# Matching a target minimum direct gap within crystals that contain sulfur

To find which of 9 crystals that contain sulfur has a minimum direct gap of 1.393 eV within 0.040 eV, candidates are calculated one at a time with PBE in Quantum ESPRESSO.

Earlier calculations give the formation energy of each candidate, as listed below.

| candidate | formation energy (eV/atom) |
|---|---|
| Cd4TeSe2S (Pm) | −0.558 |
| GaInS3 (Cm) | −0.592 |
| K5NaS3 (P-62m) | −0.903 |
| MgCd5Se3S3 (P3m1) | −0.748 |
| GaInS3 (R32) | −0.495 |
| Cd4HgS5 (R3m) | −0.540 |
| KScTeS (R3m) | −1.485 |
| Zn3Cd2S5 (R3m) | −0.717 |
| HfCu4S4 (I-42m) | −0.589 |

Among crystals that contain sulfur, a higher formation energy has mostly gone with a smaller minimum direct gap in earlier results, and the search uses this as a guide.

Starting with GaInS3 (Cm), the minimum direct gap comes out at 1.028 eV. The result is below the target. The next candidate, MgCd5Se3S3, has a lower formation energy of −0.748 eV/atom and gives 0.786 eV. This step, to MgCd5Se3S3, went against the rule of thumb and away from the target. The formation energy is therefore not everything, and the search continues. To bring the value up, a crystal with a lower formation energy is chosen: K5NaS3, at −0.903 eV/atom. It gives 1.416 eV. Since the value is within the tolerance, this crystal is the answer, and no further crystals need to be checked.